Finding the strain along the line at right angles to a shortest lattice vector under uniaxial stress that gives ZrSe2 (single layer) a chosen minimum direct gap

For ZrSe2 (single layer), the strain along the line at right angles to a shortest lattice vector under uniaxial stress is varied until the minimum direct gap reaches 0.86 eV within 0.02 eV, with each run calculated by PBEsol in GPAW. At settings other than 0, +1.5, +3 and +6 %, no runs could be done.

At +1.5 %, the first calculation gives 0.95 eV. This lies above the target. To find out which way to go, a second run is made at +3 %, and it gives 0.85 eV. This meets the target within the tolerance, which ended the search.